**Searching among crystals of space group P-3m1 that contain silicon for a chosen elastic constant C33**

The question here is which of 10 crystals of space group P-3m1 that contain silicon has an elastic constant C33 of 228.35 GPa, to within 6.00 GPa. I calculated the elastic constant C33 of the candidates one after another with PET-OMat-S, using UPET 0.3.1.

Earlier calculations provide the formation energy for each of the candidates. These values are collected in the table below.

```
candidate	formation energy (eV/atom)
Nb2SiN3	-0.6808
YZn2Si2	-0.2999
TaV5Si2C4	-0.5624
YTaBe2Si2	-0.5156
ZrCo2Si6	-0.4328
Co2RuSi6	-0.3827
Ti5TaSi2C4	-0.8474
Hf5TaSi2C4	-0.8585
Ni2RuSi6	-0.3466
Zr5TaSi2C4	-0.8258
```

I chose candidates using a trend seen in earlier results for crystals of space group P-3m1 that contain silicon: those with a higher formation energy mostly have a lower elastic constant C33.

1. The first candidate was ZrCo2Si6, for which I obtained an elastic constant C33 of 250.84 GPa.
2. With the result too high, I selected Co2RuSi6, which has a higher formation energy of -0.3827 eV/atom. It yielded 227.43 GPa.

With this result inside the tolerance, I identified this crystal as the one sought.